Selecting from crystals that contain selenium by volume per atom

Among 12 crystals that contain selenium, the aim is to find a crystal with a volume per atom of 21.00 Å³, within 0.80 Å³. Each candidate is calculated in turn, using r2SCAN+D3(BJ)-ATM in the unnamed code. The table below gives the mean atomic mass of each candidate, which is available before the search begins.

```
candidate,structure,mean atomic mass (u)
Hg4TeSe3,P-43m,146
TaSe5,Cmcm,96
WMoSe2S2,P-6m2,84
TeSeO6,R-3,38
V2SeS,P-6m2,53
WMoSeS3,P3m1,76
Zn5Te4Se,R3m,92
ZrHf3Se3S5,Cm,85
Ga2Cu2Se3S,C2,67
CdHgTeSe,Pmm2,130
H16Se2C11,P-1,11
TiSn2Se3S3,P3m1,69
```

For crystals that contain selenium, a higher mean atomic mass has mostly been found together with a larger volume per atom in earlier results. The search uses this to decide which candidate to calculate next.

The first calculation, for ZrHf3Se3S5, yields 23.85 Å³.

This is too high, so the next candidate should have a lower mean atomic mass. The choice is TiSn2Se3S3, whose mean atomic mass is 69 u, and it gives 23.58 Å³.

With the last result too high, V2SeS is chosen next for its lower mean atomic mass of 53 u. Its calculation gives 14.17 Å³.

From the last two points, a linear estimate suggests a mean atomic mass of roughly 65 u. The candidate nearest to this is Ga2Cu2Se3S, with 67 u, and its result is 20.71 Å³.

Since the result lies within the tolerance around the target of 21.00 Å³, this crystal is the one sought, and the search is complete.